Among 11 crystals of space group P31m that contain sulfur, one with a Debye temperature of 534 K to within 10 K is sought. Candidates are calculated one after another, using PET-OMat-S in UPET.

The table below lists the mean nearest-neighbour distance of each candidate, taken from earlier calculations.

```
candidate,mean nearest-neighbour distance (Å)
ZnHg8Te6S3,2.6839
Zn3Hg3TeSe3S2,2.5030
Zn6Se5S,2.4341
Cd6Te3SeS2,2.6669
Zn3Si2GeC3S3,2.0592
Zn3SiGe2C3S3,2.0713
Cd6Te3Se2S,2.6872
ZnCd5SeS5,2.4955
Mg3Zn3TeSe3S2,2.4638
Hg3SeS2,2.6156
Cd5HgSeS5,2.5827
```

Among crystals of space group P31m that contain sulfur, a larger mean nearest-neighbour distance has in earlier results mostly gone with a lower Debye temperature, and the choice is made accordingly. The first candidate is Zn6Se5S, with a calculated Debye temperature of 276 K. As the result lies below the target, Zn3Si2GeC3S3 is chosen next for its smaller mean nearest-neighbour distance of 2.0592 Å. It yields 556 K. The last two results, taken on a straight line, reach the target at a mean nearest-neighbour distance of approximately 2.0887 Å. The candidate closest to this value is Zn3SiGe2C3S3 (2.0713 Å), for which the result is 528 K. The value is within the tolerance of the target, so this is the crystal that was looked for, and three runs were needed.